The aim is to find the share of Fe replaced by Pd at which Fe2CoNi (P-6m2) reaches a density of 10.325 g/cm³, to within 0.100 g/cm³. We use EAM calculations, run in LAMMPS. We can only run the calculation at 0, 33.3, 50, 83.3 and 100 %.

The starting point is 0 %, with a result of 8.443 g/cm³. A first run at the outermost setting gave a value that was too low. The only way to go from there is toward the other end, so we tried 33.3 % next and got 9.131 g/cm³.

A straight line through the last two runs reaches the target at about 91 %. The nearest available setting is 83.3 %, which gives 10.072 g/cm³. A linear estimate based on the last two runs gives about 97 %. The closest available choice is 100 %, which yields 10.370 g/cm³. With that, the result is within the tolerance and the search is done.